### Density of Al4Ga3As6P (Cm) as a function of share of Ga replaced by In

A target density of 4.19 g/cm³, with a tolerance of 0.01 g/cm³, is set for Al4Ga3As6P (Cm). The required share of Ga replaced by In is located by calculations with MACE-MPA-0 in MACE. No settings other than 0, 33.3, 66.7 and 100 % can be used for runs.

A first run is made at 0 % and gives 4.09 g/cm³. The first run was made at one end of the available settings, and its value was too low. Only settings on one side remain, so 66.7 % was run next. It gave 4.28 g/cm³. A linear estimate from the last two runs places the target at about 35 %. The run is made at 33.3 %, the nearest available setting, and gives 4.19 g/cm³. The result is close enough to 4.19 g/cm³, so the search is ended. In total, three runs were made.